This search determines the share of Si replaced by Ge that gives ZrHfSi2O8 (I-4m2) a lattice parameter c of 6.0944 Å within 0.0100 Å. Each run is a SevenNet-0 calculation in SevenNet. Only the following settings can be computed: 0, 25, 50, 75 and 100 %.

Starting at 50 %, the result is 6.1543 Å. A second run at 100 % is needed to establish the direction, since the first value is too high. It gives 6.3015 Å. A straight line through the last two runs reaches the target at about 30 %. The nearest available setting is 25 %, which gives 6.0899 Å. This is within the tolerance, and the search ends here.